Calculations with PBEsol in the unnamed plane-wave code were performed for one candidate at a time, to identify which of 12 point defects in crystals that contain nitrogen has a change in volume per atom of 2.9 % within 0.2 %.

The table below lists the distance to the site's neighbours of each candidate as known from earlier calculations.

```
candidate   crystal structure                      defect  mean distance to neighbours (Å)
Zr3SiGe2N8               Imm2  In-doped, cell of 28 atoms                            2.245
ZrHfN2                  P-6m2                       25% C                            2.268
Zr4HfN4                  I4/m  Ta-doped, cell of 36 atoms                            2.207
ZrTiN2                     C2  Fe-doped, cell of 32 atoms                            2.209
Hf3TiN4                  C2/m   O-doped, cell of 48 atoms                            2.293
TiN                 rock salt  Ce-doped, cell of 32 atoms                            2.255
VMoN2                   P-6m2  Sb-doped, cell of 36 atoms                            2.247
Hf2TiN3                P2_1/m   S-doped, cell of 24 atoms                            2.412
ZrN                 rock salt  Sb-doped, cell of 32 atoms                            2.305
MoN                  P6_3/mmc                    6.25% Zn                            2.237
Sc2AlGaN4                 I-4  Ge-doped, cell of 32 atoms                            1.887
HfN                 NiAs type  Se-doped, cell of 48 atoms                            2.471
```

Among point defects in crystals that contain nitrogen, a larger distance to the site's neighbours has mostly gone with a larger change in volume per atom in earlier results, and the selection was made accordingly. Starting with MoN with 6.25% Zn, the change in volume per atom comes out as 0.1 %. The value lies below the target. Se-doped HfN, whose distance to the site's neighbours is larger at 2.471 Å, was calculated next and gives 2.8 %. This crystal meets the criterion, and the search stops here.